### A step-by-step search among crystals that contain copper for a target density

The target is a density of 7.65 g/cm³, with a tolerance of 0.20 g/cm³. There are 9 crystals that contain copper to choose from. We calculate them one at a time, with PBEsol in VASP 6.6.1.

Before starting, look at the mean atomic mass. The table gives it for all candidates.

```
candidate        structure  mean atomic mass (u)
TlCu4Se3            P4/mmm                    87
Zn4CuO5                R3m                    41
Cu5Au3Sn8            P-3m1                   116
FeCu2SnS4             Fmm2                    54
Cu2GeSnP4              I-4                    55
CuSO4                 Cmcm                    27
AlNiCu        half-Heusler                    50
SrLaCuO4              I4mm                    51
In2Cu2Ag2Au3          P3m1                   129
```

We can use earlier results for crystals that contain copper. In these, a higher mean atomic mass usually comes with a higher density. So the mean atomic mass helps us choose.

1. The first candidate is FeCu2SnS4. Its density comes out as 4.69 g/cm³.
2. The target is higher than this. We move to a crystal with a higher mean atomic mass. That is TlCu4Se3, at 87 u. The result is 7.78 g/cm³.

This crystal fits. The search is over.